There are 11 crystals of space group Immm to choose from. We look for one with a density of 13.8 g/cm³, within 0.4 g/cm³, calculating one candidate at a time with PBE in VASP 6.6.1.

The table below lists the mean atomic masses of the candidates, which are already known.

```
candidate,mean atomic mass (u)
MgReP3,61
Zr4Ag,95
TiTa2,137
Au2Sb,172
Ca,40
Si4N,25
RbGeN,57
Zr3S2,68
Zn,65
NaBeH2,9
Li,7
```

The choice is guided by a trend seen in earlier results for crystals of space group Immm. In these, the density is mostly higher where the mean atomic mass is higher.

The first candidate is MgReP3. Its density comes out as 6.2 g/cm³.

Since the value is too low, the next candidate should have a higher mean atomic mass. For TiTa2 (137 u), the result is 12.5 g/cm³.

Through the two latest results we draw a straight line, which meets the target near a mean atomic mass of 153 u. We take Au2Sb, with 172 u, and obtain 13.8 g/cm³.

With this result the target is met within the tolerance. This crystal is the answer, and the search took three runs.